One candidate at a time, the elastic constant C44 of 9 crystals of space group Fd-3m is calculated with PBE in GPAW 26.7.0 until one lies within 7.0 GPa of 213.3 GPa. Each candidate's volume per atom, known from earlier calculations, appears in the following table.

```
candidate  volume per atom (Å³)
Sr2Ta2O7                   14.1
SnO2                       29.3
Ge3N4                      10.3
Sn3N4                      13.5
Ba2Ta2O7                   15.1
SiO2                       17.6
Si3N4                       8.5
Ta2Zn2O7                   12.4
AlH3                       11.6
```

For crystals of space group Fd-3m, earlier results point to a link: a larger volume per atom usually comes with a lower elastic constant C44. The search uses this as a guide. The first candidate is AlH3, with an elastic constant C44 of 36.4 GPa. The value lies below the target, so the search turns to a smaller volume per atom and takes Si3N4, at 8.5 Å³. This gives 320.6 GPa. Drawing a straight line through the two latest results gives a volume per atom of about 9.7 Å³. Among the remaining crystals, Ge3N4 (10.3 Å³) is nearest, with a result of 214.2 GPa. With 214.2 GPa, Ge3N4 meets the target of 213.3 GPa, after three runs.